A search over biaxial strain in the (001) plane for the wanted mean nearest-neighbour distance of K3TeF (Pm-3m)

Here is the question. At which biaxial strain in the (001) plane does the mean nearest-neighbour distance of K3TeF (Pm-3m) reach 2.842 Å, within 0.002 Å? We answer it with PBEsol calculations in VASP. The catch is that runs exist for -2.4, -1.2, 0, +1.2 and +2.4 % and for nothing in between.

First try: 0 %. That gives 2.827 Å. Right now we are too low. From physics, stretching a crystal usually moves its atoms apart. So the next run should use +2.4 %. That run gives 2.846 Å. We have bracketed it. The target falls between 0 % and +2.4 %. The next run is at +1.2 %, giving 2.836 Å. We have bracketed 2.842 Å between +1.2 % and +2.4 %. There is no setting between these two. Neither result is close enough. The best we have is +2.4 %, at 2.846 Å. Interpolating linearly, the target would sit at about +1.9 %.

Here are all the runs from above, in the order they were made.

| strain (%) | mean nearest-neighbour distance (Å) |
|---|---|
| 0 | 2.827 |
| 2.4 | 2.846 |
| 1.2 | 2.836 |